Among 8 crystals of the CdI2 type that contain oxygen, the one with a maximum zone-centre phonon frequency without LO shift of 623.31 cm⁻¹, within 4.00 cm⁻¹, was sought by calculating one candidate after another with r2SCAN+D3(BJ) in VASP 6.6.1. For each candidate, the volume per atom is already known from previous calculations and is shown below.

| candidate | volume per atom (Å³) |
|---|---|
| PdO2 | 11.23 |
| PtO2 | 11.50 |
| TaO2 | 12.47 |
| NiO2 | 9.71 |
| SnO2 | 13.28 |
| GeO2 | 10.84 |
| HfO2 | 13.69 |
| SiO2 | 9.31 |

Earlier results for crystals of the CdI2 type that contain oxygen show that those with a larger volume per atom mostly have a lower maximum zone-centre phonon frequency without LO shift, and this guided the choice of candidates.

The search begins with PtO2, which gives a maximum zone-centre phonon frequency without LO shift of 574.55 cm⁻¹. To raise the value, the search moves to a smaller volume per atom and takes GeO2 (10.84 Å³), which gives 622.82 cm⁻¹. This is the crystal the search was looking for, so no further candidates were examined.